For Ag3AsSe3 (R3c), the biaxial strain in the (0001) plane is varied until the band gap equals 0.509 eV within 0.006 eV. Each run uses PBEsol in GPAW. For this search, runs are limited to 0, +0.5, +1 and +1.5 %.

Starting point: 0 %, with a result of 0.402 eV. Because the starting setting lies at the edge of the range and its result is too low, the remaining settings all lie on one side. Of these, +1 % is run next and yields 0.512 eV. With this result inside the tolerance of the target, the search is complete.